Target: a volume per atom of 26.6 Å³ (tolerance 0.6 Å³) among 12 crystals of two elements. I run PBE in VASP on one candidate after another.

I already have the mean atomic mass for each of them:

| candidate | structure | mean atomic mass (u) |
|---|---|---|
| Li2Rh | Fddd | 39 |
| RbP2 | Pmmm | 49 |
| MoH3 | ReO3 type | 25 |
| CdS | Fdd2 | 72 |
| CdOs2 | I4/mmm | 164 |
| B5Bi3 | Im-3m | 85 |
| B3O | I4/mmm | 12 |
| AgI6 | Fm-3m | 124 |
| Mg4Se | P1 | 35 |
| Mg2O | P-3m1 | 22 |
| NbTe2 | fluorite | 116 |
| TiB2 | Immm | 23 |

I go by a trend from earlier results for crystals of two elements: the ones with a higher mean atomic mass mostly also have a larger volume per atom. First candidate: RbP2. Its volume per atom comes out as 24.2 Å³. Since the value is too low, I pick CdS, whose mean atomic mass is higher at 72 u. Result: 23.6 Å³. The result for CdS moved away from the target, against the rule of thumb, so mean atomic mass is not all that counts. I carry on. Since the value is too low, I pick B5Bi3, whose mean atomic mass is higher at 85 u. Result: 16.7 Å³. B5Bi3 does not follow the guide: its result is further off. So mean atomic mass is not the only thing that matters, and I continue. Since the value is too low, I pick AgI6, whose mean atomic mass is higher at 124 u. Result: 38.3 Å³. Drawing a straight line through the last two points, I expect the target near a mean atomic mass of 103 u. I take NbTe2 (116 u) and get 26.9 Å³. It matches 26.6 Å³ within the tolerance, so this is the crystal I wanted.